# Biaxial strain in its plane as a handle on the band gap of CdI2 (single layer)

So, for CdI2 (single layer), we're looking for the biaxial strain in its plane where the band gap comes out at 3.291 eV, within 0.020 eV. Each run is an HSE06@PBE calculation in GPAW 26.7.0. One thing to keep in mind is that the structures were relaxed beforehand with a different method, PBEsol. Our options for the calculation are -3, -1.5, 0, +1.5 and +3 %. Any answer has to be one of these.

Our first run is at 0 %, and it returns 3.385 eV. Higher than we want. A single run can't show the direction, so we take +3 % next and get 3.495 eV. A linear estimate from the last two runs points to about −2.6 %. Taking the nearest available setting, −3 %, we get 3.180 eV. From a linear estimate based on the last two runs, the target should be near −0.9 %, so the next run is at −1.5 %, the nearest available, giving 3.290 eV. That is within the tolerance, so we stop.